### Control of the strain normal to the plane of GeC (rock salt) by biaxial strain in the (001) plane

At which biaxial strain in the (001) plane does the strain normal to the plane of GeC (rock salt) reach 1.4 %, within 0.3 %? We answer this with r2SCAN calculations in GPAW 26.7.0. The accessible settings are restricted to -3, -1.5, +1.5 and +3 %.

The run at -3 % returns 3.2 %.

With the value too high, the next step follows from physics: a crystal that is stretched in a plane usually gets thinner across it. Hence -1.5 %, giving 1.4 %. With this result within tolerance, the search for 1.4 % ends.